Finding the thickness of a film with (11-20) faces that gives Ba2N (R-3m) a chosen density of states near the Fermi level

At what thickness of a film with (11-20) faces does the density of states near the Fermi level of Ba2N (R-3m) come to 0.360 states/eV per atom, give or take 0.010 states/eV per atom? This search answers the question with r2SCAN calculations run in VASP. Runs are available at 5.9, 7.8, 9.8 and 11.8 Å and at no other settings.

We begin at 9.8 Å and obtain 0.418 states/eV per atom. The result is higher than wanted. Which way to move is not yet known from one run, so the next calculation is at 11.8 Å. It gives 0.365 states/eV per atom. The result is close enough to the target of 0.360 states/eV per atom, and no further runs are needed.